### Setting the biaxial strain in the (110) plane to obtain a given volume per atom for CoRuSiGe (P4mm)

To find where the volume per atom of CoRuSiGe (P4mm) equals 12.589 Å³ within 0.030 Å³, we vary the biaxial strain in the (110) plane and calculate each setting with PBEsol in Quantum ESPRESSO. We compute this quantity only at -3, -2, -1 and 0 %.

The first run, at 0 %, gives 12.654 Å³. With the current value too high, we turn to −1 %, because stretching a crystal usually gives it more volume. This run yields 12.481 Å³. The results for −1 % and 0 % enclose the target of 12.589 Å³, but the available settings do not allow a closer approach. The nearest result comes from 0 % and equals 12.654 Å³. Linear interpolation gives an estimate of about −0.4 % for the target.